## Identifying a crystal with a prescribed formation energy among crystals of space group Cmcm that contain oxygen

Among 13 crystals of space group Cmcm that contain oxygen, one with a formation energy of -2.1754 eV/atom within 0.0700 eV/atom is sought. Candidates are calculated one after the other with PBE using Quantum ESPRESSO.

Earlier calculations provide the volume per atom for every candidate. These values are collected below.

```
candidate,volume per atom (Å³)
BaCdSeO,23.94
CdSeO4,15.22
SrTi2PbO6,12.34
CaCoSO,15.50
BaCoSO,19.34
SrCaTi2O6,11.83
BaCoSeO,20.81
WO3,14.38
MgTi2O5,11.66
MgHf2O5,13.59
MgTi2O4,9.98
SrRuO3,12.34
MgZr2O5,13.75
```

As earlier results for crystals of space group Cmcm that contain oxygen show, those with a larger volume per atom mostly have a higher formation energy as well, and this relationship informs the order in which candidates are examined. The calculation for MgTi2O4, taken first, gives -2.8036 eV/atom. To raise the result, a candidate with a larger volume per atom is selected, namely SrTi2PbO6 (12.34 Å³). It yields -2.7186 eV/atom. The result is below the target, which points to a crystal with a larger volume per atom. For CdSeO4, with a volume per atom of 15.22 Å³, the value obtained is -0.8500 eV/atom. A straight line through the last two results places the target at a volume per atom of about 13.18 Å³. Of the remaining candidates, MgHf2O5 comes nearest, with 13.59 Å³, and it gives -3.3204 eV/atom. The straight line defined by the last two results reaches the target at a volume per atom of approximately 14.35 Å³. The next calculation is therefore made for WO3, whose volume per atom of 14.38 Å³ is closest, and gives -2.1411 eV/atom. This crystal is therefore the one that was sought, and the search ends after five runs.